The strain along [010] under uniaxial stress at which Ca3GeS (Imma) reaches a given minimum direct gap

Task: find the strain along [010] under uniaxial stress at which Ca3GeS (Imma) has a minimum direct gap of 0.84 eV, within 0.01 eV. The runs use r2SCAN in VASP. The available settings are -4.5, -3, -1.5 and 0 %, and no others.

At 0 %, the first run gives 0.91 eV. The first run sat at an end of the range. Its value was too high. So only the settings on one side are left. We try -3 % next and get 0.84 eV. The value lies within the tolerance, so we stop.